Goal: find a crystal among 12 crystals of space group P3m1 that contain oxygen with a minimum direct gap of 1.474 eV ± 0.200 eV. Each candidate gets its own LDA run in SIESTA.

Earlier calculations give the mean nearest-neighbour distance of every candidate, listed below.

| candidate | mean nearest-neighbour distance (Å) |
|---|---|
| MgZn2O3 | 1.955 |
| Hf3SnO8 | 1.917 |
| MgBeO2 | 1.707 |
| BaGeCO | 2.080 |
| HfSi2GeO8 | 1.654 |
| LiPO2 | 1.808 |
| MgZn2CdO4 | 1.971 |
| TiSi2GeO8 | 1.658 |
| ZrPbCO | 2.160 |
| Zn3CdO4 | 1.968 |
| Mg4SiGeO8 | 1.799 |
| Mg2Zn3Cd3O8 | 1.985 |

For crystals of space group P3m1 that contain oxygen, previous results show the minimum direct gap is mostly smaller where the mean nearest-neighbour distance is larger. We use this to pick the next candidate.

First candidate: ZrPbCO. Its minimum direct gap comes out at 0.351 eV. That's too low, so next is a crystal with a smaller mean nearest-neighbour distance: BaGeCO, at 2.080 Å. It gives 1.148 eV. The result is below the target, so the next candidate should have a smaller mean nearest-neighbour distance. MgZn2CdO4 has 1.971 Å and comes out at 0.309 eV. With MgZn2CdO4, the result moved off target despite its mean nearest-neighbour distance. The search goes on. Since the value is too low, the next crystal should have a smaller mean nearest-neighbour distance. The choice is Hf3SnO8, at 1.917 Å, and it yields 4.013 eV. A straight line through the last two results puts the target at a mean nearest-neighbour distance of about 1.954 Å. Among the remaining candidates, MgZn2O3 comes nearest, at 1.955 Å. It gives 1.455 eV. That is the one. Finished after five runs.